### Setting the biaxial strain in the (100) plane for a given mean nearest-neighbour distance of KSbSe2 (P2/c)

It is to be determined at which biaxial strain in the (100) plane a mean nearest-neighbour distance of 2.749 Å ± 0.001 Å is obtained for KSbSe2 (P2/c). PBE calculations are run in the unnamed code for this. Only the settings -4.5, -3, -1.5 and 0 % can be used for the runs.

First, 0 % is tried. This gives 2.774 Å.

Because stretching a crystal usually moves its atoms apart, a value that is too high indicates on which side the next setting should lie. The setting −3 % was taken and yielded 2.757 Å.

Linear estimation from the last two runs points to about −4.4 %, so −4.5 % is used as the nearest setting. This yields 2.749 Å.

Since the tolerance is satisfied, the search stops at this point, after three runs.